The question here is which of 10 crystals of three elements reaches a Debye temperature of 158.4 K, give or take 10.0 K. We calculated the Debye temperature one candidate at a time, using SevenNet-0 in SevenNet. For each candidate, the mean nearest-neighbour distance is known from previous calculations:

| candidate | structure | mean nearest-neighbour distance (Å) |
|---|---|---|
| TaNb3O8 | Cmmm | 2.0279 |
| Cu2AuSn3 | P6_3/mmc | 2.6621 |
| LaSbO4 | Cmc2_1 | 2.0592 |
| MgAuSn | P6_3mc | 2.8017 |
| ZrWC2 | P-6m2 | 2.2541 |
| CaZnO2 | I4_1/amd | 2.1111 |
| MoAsP | Cm | 2.4438 |
| Zr3PtSi4 | Pm | 2.5712 |
| MgTiO3 | C2/c | 1.8740 |
| Hf8C3N3 | Cm | 2.2506 |

For crystals of three elements, a larger mean nearest-neighbour distance usually goes along with a lower Debye temperature, based on earlier results. This helped us choose the next candidate.

For MgTiO3, our first candidate, we get a Debye temperature of 557.0 K. Since this is too high, the next candidate should have a larger mean nearest-neighbour distance. We chose MgAuSn (2.8017 Å) and got 118.1 K. Drawing a straight line through the two latest results, we expect the target near a mean nearest-neighbour distance of 2.7165 Å. The closest remaining candidate is Cu2AuSn3 at 2.6621 Å, which gives 162.8 K. This matches 158.4 K within the tolerance, so the search is over.